Density of Hf2GeO6 (C222) as a function of biaxial strain in the (100) plane

The target is a density of 4.317 g/cm³ for Hf2GeO6 (C222), with a tolerance of 0.005 g/cm³. The setting varied is biaxial strain in the (100) plane, and each point is calculated with PBE in GPAW 26.7.0. Calculations are available only at -2, -1, 0, +1 and +2 %.

We start at 0 % and obtain 4.292 g/cm³.
The search moves to -1 %, because the value is too low and stretching a crystal usually lowers its density. The result there is 4.320 g/cm³.
The tolerance is met, and the search concludes.
Exactly 4.317 g/cm³ would lie at about -0.89 %, interpolated between the runs.